# Finding a target density of states near the Fermi level among crystals of space group P4/mmm

Which of 11 crystals of space group P4/mmm has a density of states near the Fermi level of 0.311 states/eV per atom, within 0.040 states/eV per atom? We calculate the density of states near the Fermi level with LDA in Quantum ESPRESSO 7.5, one candidate at a time. Before these calculations, the crystal structures were relaxed with PBEsol.

The following table shows the mean atomic mass, known in advance for every candidate.

| candidate | mean atomic mass (u) |
|---|---|
| LaMnAu2 | 146.9 |
| MnFePd6 | 93.7 |
| Fe6NiPd | 62.5 |
| Ti2CN | 30.4 |
| TiTaRu2 | 107.7 |
| Al2CoRu | 53.5 |
| Sr2VFeO6 | 37.8 |
| SrMg2Pb | 85.9 |
| CoRu7 | 95.8 |
| FeNi5Pt2 | 92.4 |
| PdPt | 150.8 |

Earlier results for crystals of space group P4/mmm show that those with a higher mean atomic mass mostly have a higher density of states near the Fermi level, and this guides the choice of the next candidate. A first calculation for PdPt yields 1.808 states/eV per atom. This is too high, so the next candidate has a lower mean atomic mass: Ti2CN, with 30.4 u. It gives 0.311 states/eV per atom. This value meets the target of 0.311 states/eV per atom, so the search has found its crystal.